### Setting the biaxial strain in the (0001) plane so that MgZnO2 (P-6m2) has the required mean nearest-neighbour distance

Problem: at which biaxial strain in the (0001) plane does the mean nearest-neighbour distance of MgZnO2 (P-6m2) reach 2.02 Å, to within 0.01 Å? This is answered by calculations with LDA in GPAW. The runs are restricted to -2, -1, 0, +1 and +2 %, and no other settings are available.

The first run, at 0 %, gives 1.98 Å. At present the value is too low. It is known that stretching a crystal usually moves its atoms apart, so the search moves to +1 %. This gives 2.00 Å. A linear estimate from the last two runs puts the target near +2.0 %. We take the closest setting, +2 %, and obtain 2.02 Å. This is within the tolerance of the target, so the search ends here.

The table below lists every run described above, in the order in which it was carried out.

| strain (%) | mean nearest-neighbour distance (Å) |
|---|---|
| 0 | 1.98 |
| 1 | 2.00 |
| 2 | 2.02 |